**Tuning the density of GaIn7Sb7As (R3m) by strain along [0001] under uniaxial stress**

This section describes a search for the strain along [0001] under uniaxial stress that brings the density of GaIn7Sb7As (R3m) to 5.433 g/cm³, with a tolerance of 0.007 g/cm³. All runs use PBE in VASP. Only the settings -2.4, -1.2, 0, +1.2 and +2.4 % are available for runs.

The first run is made at 0 % and gives 5.362 g/cm³. The value obtained so far is too low. Since stretching a crystal usually lowers its density, the next run is made with −1.2 %, which gives 5.396 g/cm³. From a linear estimate based on the last two results, the target is expected near −2.5 %. The closest setting that can be used is −2.4 %, where 5.430 g/cm³ is obtained. This result is accepted as within the tolerance, and the search is concluded.

All runs described above are listed in the table below in the order in which they were carried out.

| strain (%) | density (g/cm³) |
|---|---|
| 0 | 5.362 |
| −1.2 | 5.396 |
| −2.4 | 5.430 |